I looked for the pressure at which VAsBr (Cmmm) has a lattice parameter a of 8.506 Å, within 0.005 Å. The runs used PBEsol in the unnamed code. Keep in mind that the settings are limited to 0, 1, 2, 3 and 4 GPa.

First I tried 0 GPa. The result was 8.578 Å.

The value is too high. From physics, pressure usually shortens the lattice parameters. So the next run uses 1 GPa. The result is 8.551 Å.

A straight line through the two latest results hits the target near 2.7 GPa. The nearest setting is 3 GPa, and there the result was 8.503 Å.

This lies within the tolerance of the target. The search took three runs.